This section describes a search for the pressure that brings the band gap of NaZnCO3F (P-6m2) to 3.036 eV, within 0.020 eV. All runs use r2SCAN in VASP. The set of admissible settings is restricted to 0, 2, 4 and 6 GPa.

Starting at 0 GPa, the value obtained is 2.801 eV. With the first run placed at the limit of the range and its value below the target, the choice of direction is fixed. The workflow proceeds to 2 GPa, for which the result is 2.928 eV. The straight line through the two latest results crosses the target at about 3.7 GPa. Accordingly, the next run is made at 4 GPa, the closest available setting. It gives 3.041 eV. This result is within the tolerance, and the search ends after three runs.